Search for the pressure that gives Al3GaIn2N6 (P3m1) a target mean nearest-neighbour distance

The question is at which pressure the mean nearest-neighbour distance of Al3GaIn2N6 (P3m1) reaches 1.918 Å, within 0.002 Å. Calculations with PET-MAD-S 1.6 in UPET 0.3.1 answer it. No runs can be made at settings other than 0, 2.5, 5 and 10 GPa.

The search starts at 0 GPa. The result is 1.933 Å. The current value is too high. It is known that pressure usually brings the atoms closer together. The next setting is chosen on that basis. The run uses 2.5 GPa. It gives 1.925 Å. A linear estimate from the last two runs gives about 4.7 GPa. The closest setting available is 5 GPa. The run there gives 1.918 Å. This value is within the tolerance around the target of 1.918 Å. The search is complete after three runs.